Using UPET 0.3.1 with PET-MAD-S 1.6+D3(BJ), we vary the biaxial strain in its plane for BiSbSe3 (single layer) until its maximum zone-centre phonon frequency without LO shift comes to 185.6 cm⁻¹, within 0.9 cm⁻¹. We can run the calculation at 0, +1.2, +2.4 and +4.8 %, but not at any other setting.

A first run at 0 % yields 204.8 cm⁻¹. Run one was made at the edge of the available settings. Its value was too high, which leaves settings on one side only. Setting +2.4 % comes next and gives 194.7 cm⁻¹.

The straight line through the last two results meets the target at roughly +4.6 %. Running at the nearest setting, +4.8 %, gives 185.9 cm⁻¹. With this, the target is met and the search is complete.